Among 11 crystals of space group R3m that contain sulfur, a crystal with a band gap of 3.542 eV (tolerance 0.100 eV) was sought. Each candidate was calculated in turn with HSEsol in VASP. All calculations used structures previously relaxed at the PBEsol level.

The candidates and their known mean atomic mass were as follows.

```
candidate	mean atomic mass (u)
LiGaS2	35.2
TiSn3Se4S4	70.7
CdHgSeS	106.0
Zn3Cd2SeS4	62.8
GaSbTe2S	95.7
ZnS	48.7
Hg2TeS	140.2
Cd3Hg2Se3S2	103.9
SbAsTe2S	96.8
Pb2TeS	143.5
MgZn2S3	41.9
```

The choice was guided by earlier results for crystals of space group R3m that contain sulfur, among which a higher mean atomic mass mostly went with a smaller band gap.

1. A first calculation for Pb2TeS returned 1.013 eV.
2. Too low. The next candidate, TiSn3Se4S4, had a lower mean atomic mass (70.7 u) and gave 0.580 eV.
3. With TiSn3Se4S4, the value moved away from the target even though the mean atomic mass suggested otherwise. The search continued with this in mind. Since the value fell short of the target, MgZn2S3 was chosen for its lower mean atomic mass of 41.9 u. The result was 3.519 eV.

This crystal fulfilled the target, 3.542 eV, and the search ended after three runs.